The target is a band gap of 1.558 eV, within 0.100 eV, among 12 crystals that contain nitrogen. We evaluate the candidates singly with r2SCAN+rVV10 in VASP. The crystal structures stem from an earlier rev-vdW-DF2 relaxation. The table lists the mean atomic mass of each candidate, which is already known.

| candidate | structure | mean atomic mass (u) |
|---|---|---|
| BN | R3m | 12 |
| BaSiN2 | P-6m2 | 48 |
| ZnGeN2 | P-6m2 | 42 |
| B6SbN5 | P-62m | 21 |
| ScB2N3 | Fmm2 | 18 |
| B6AsN5 | P-62m | 17 |
| ScAl3B2N6 | P3m1 | 19 |
| AlB3P2N2 | P3m1 | 19 |
| CrPb2N2 | I4/mmm | 99 |
| GaBPN | P3m1 | 31 |
| AuBiNCl | R3m | 114 |
| Mg2NCl | P-6m2 | 25 |

Among crystals that contain nitrogen, a higher mean atomic mass mostly goes with a smaller band gap, according to earlier results. The search uses this to pick the next candidate.

The first candidate is ScB2N3, and its band gap comes out as 0.000 eV.

Too low. The next candidate, BN, has a lower mean atomic mass (12 u) and yields 4.603 eV.

Too high. The next candidate, B6AsN5, has a higher mean atomic mass (17 u) and yields 1.217 eV.

The search rule, applied to the results so far, puts the mean atomic mass of the wanted crystal between 12 u and 17 u. No remaining candidate has a mean atomic mass in that window, so the screening stops here. The nearest value comes from B6AsN5, with 1.217 eV.